We look for the pressure that brings the lattice parameter a of GaInP2 (R3m) to 4.0495 Å, allowing a deviation of 0.0040 Å. Each run uses GFN1-xTB in tblite. Keep in mind that the crystal can be computed at 0, 1.5, 3 and 4.5 GPa only.

At 3 GPa, the first calculation gives 4.0224 Å.

The value so far is too low. Since pressure usually shortens the lattice parameters, the next setting to try is 0 GPa, which gives 4.0774 Å.

A linear estimate based on the last two runs gives about 1.5 GPa. Running at the nearest setting, 1.5 GPa, yields 4.0486 Å.

That result is close enough to 4.0495 Å, and the search stops after three runs.